The aim of this search is to find the strain along [100] under uniaxial stress at which the density of IrCS4 (P2_1/c) reaches 5.18 g/cm³, within 0.01 g/cm³. The question is answered with PBEsol calculations in CP2K 2026.2. Only the settings -1.5, -0.75, 0, +0.75 and +1.5 % are available for the runs.

As a starting point, a run at 0 % yields 5.21 g/cm³. Stretching a crystal usually lowers its density, as is known from physics. With the current value too high, this fixes the side on which the next setting lies, and +1.5 % was therefore run. Its result was 5.15 g/cm³.

By a linear estimate from the two most recent runs, the target lies at about +0.75 %. The calculation at the nearest available setting, +0.75 %, gives 5.18 g/cm³. The value now agrees with the target of 5.18 g/cm³ within the tolerance, and the search is complete after three runs.